The band gap of WMoTeSe3 (Cm) as a function of strain along [001] under uniaxial stress, and where it meets the target

The aim here is a band gap of 0.90 eV for WMoTeSe3 (Cm), accurate to 0.01 eV, and the setting to vary is the strain along [001] under uniaxial stress. All runs use r2SCAN+rVV10 in VASP 6.6.1. The calculations are limited to a fixed set of settings, namely -1, 0, +1 and +2 %, and no values in between are available.

A first run at 0 % yields 0.93 eV.

We are too high, but one run does not show which direction lowers the value. A second run at +2 % gives 0.85 eV.

A straight line through the last two runs reaches the target at about +0.8 %. The nearest available setting is +1 %, and it gives 0.90 eV.

That lies within the tolerance of the target, so the search ends here.